## Tuning the minimum direct gap of GaBS2 (P-6m2) through the biaxial strain in the (0001) plane

Using CP2K 2026.2 with LDA, we search for the biaxial strain in the (0001) plane at which the minimum direct gap of GaBS2 (P-6m2) equals 2.495 eV to within 0.030 eV. The settings open to us are limited to -2.4, -1.2, 0, +1.2 and +2.4 %, so only these can be considered.

Our starting point is 0 %. There the result is 2.237 eV. The result falls short of the target, and we do not yet know which way to go. So we try +1.2 %, where the value is 2.111 eV. A linear estimate from the last two runs points to about -2.5 %. The nearest setting we can use is -2.4 %, and it gives 2.515 eV. The result is within the tolerance of the target value, so no further runs are needed. In total the search took three runs.